Runs with MS2 in GPAW are used to find the biaxial strain in the (0001) plane at which the density of GaAs (wurtzite) equals 5.48 g/cm³ within 0.03 g/cm³. Calculations are available only at the following settings: -3, -1.5, 0, +1.5 and +3 %.

At 0 %, the result is 5.23 g/cm³.
The value so far is too low. Since stretching a crystal usually lowers its density, the next run moves to −3 %, which gives 5.48 g/cm³.
That falls within the tolerance, which ends the search. It took two runs in total.